**Crystals of space group C2 that contain nitrogen screened for a target volume per atom**

This entry records the search for a crystal, among 13 crystals of space group C2 that contain nitrogen, with a volume per atom of 12.15 Å³, within 0.10 Å³. The volume per atom is calculated with PBE in VASP, one candidate at a time.

The mean atomic mass of each candidate is already known and is listed below.

| candidate | mean atomic mass (u) |
|---|---|
| Zr2HfTiN4 | 58 |
| Ga4N3F3 | 38 |
| Ge3Sn3N8 | 49 |
| Mg2SiSnN4 | 31 |
| YScIn2N4 | 52 |
| LiScN2O7 | 17 |
| Ta2Nb4CN2 | 86 |
| Hf2CN | 96 |
| ZrHf2CN2 | 81 |
| In3B5N8 | 32 |
| Sc2Al2GaInN6 | 34 |
| Al3B5N8 | 15 |
| Zr2Hf2TiWN6 | 71 |

In earlier results for crystals of space group C2 that contain nitrogen, those with a higher mean atomic mass have, for the most part, a larger volume per atom. The selection of candidates takes this into account.

The initial calculation, for Zr2HfTiN4, returns 11.44 Å³.

Too low. The search turns to Zr2Hf2TiWN6, whose mean atomic mass of 71 u is higher, and finds 11.27 Å³.

With Zr2Hf2TiWN6, the value departs from the target rather than approaching it, so the mean atomic mass cannot be the sole guide. The search is continued. With the value too low, Ta2Nb4CN2 is chosen next for its higher mean atomic mass of 86 u. The calculation returns 13.69 Å³.

From the last two results, a linear estimate suggests a mean atomic mass of about 76 u. The nearest candidate still available is ZrHf2CN2, with a mean atomic mass of 81 u. It returns 12.13 Å³.

This lies within the tolerance around the target of 12.15 Å³, so this crystal is the one sought. The search required four runs.